## Finding the right pressure for a target lattice parameter c of Sc3BN4 (Pm)

For Sc3BN4 (Pm), which pressure brings the lattice parameter c to 11.541 Å, give or take 0.002 Å? We find out by running PBEsol in VASP. In this set of calculations, runs are possible at 0, 3, 6 and 9 GPa and nowhere in between.

The first run, at 0 GPa, gives 11.579 Å.

The current value is too high. From physics, pressure usually shortens the lattice parameters, so the search moves on to 3 GPa. The result is 11.542 Å.

This lands close enough to 11.541 Å, and we stop.